Calculations with PET-MAD-S 1.6 in UPET are used to find the biaxial strain in the (111) plane at which K2Sn2O3 (I2_13) has a mean nearest-neighbour distance of 2.279 Å, to within 0.001 Å. Calculations are available for -0.8, 0, +0.8 and +1.6 % only.

The search is started at 0 %, which gives 2.286 Å. The result is too high, and stretching a crystal usually moves its atoms apart. The next setting is therefore -0.8 %, for which 2.279 Å is obtained. With this, the tolerance is satisfied. In total, two runs were made.